We searched for the biaxial strain in the (001) plane that brought the band gap of Y2Sc3InN6 (Cm) to 0.501 eV, to within 0.009 eV, using PBE calculations in Quantum ESPRESSO. Only a fixed set of settings was available for the simulations: -3.6, -2.4, -1.2 and 0 %.

Starting at 0 %, the calculation returned 0.521 eV. An extreme setting opened the search and produced a value above the target. The next step therefore went the only way left, to -1.2 %, where the result was 0.475 eV. The search ended without a match. Between -1.2 % and 0 %, adjacent in the list of settings, the result passed through 0.501 eV, but neither run was close enough. The nearer result belonged to 0 %, at 0.521 eV. Drawing a straight line between the two suggested the target would be reached at roughly -0.5 %.